**Adjustment of the biaxial strain in the (0001) plane to reach a chosen mean nearest-neighbour distance for NaS (P6_3/mmc)**

This workflow searches for the biaxial strain in the (0001) plane that brings the mean nearest-neighbour distance of NaS (P6_3/mmc) to 2.555 Å (tolerance 0.001 Å). Each run is a CHGNet 0.3.0 calculation in the chgnet package. No intermediate settings are available, as runs are limited to 0, +1, +2 and +3 %.

The first run, at 0 %, gives 2.545 Å. At this point the result is too low. It is known that stretching a crystal usually moves its atoms apart, so the search moves to +2 %, obtaining 2.556 Å. That is within the tolerance of the target value, and no further runs are needed. Interpolated between runs, the exact value of 2.555 Å corresponds to about +1.82 %.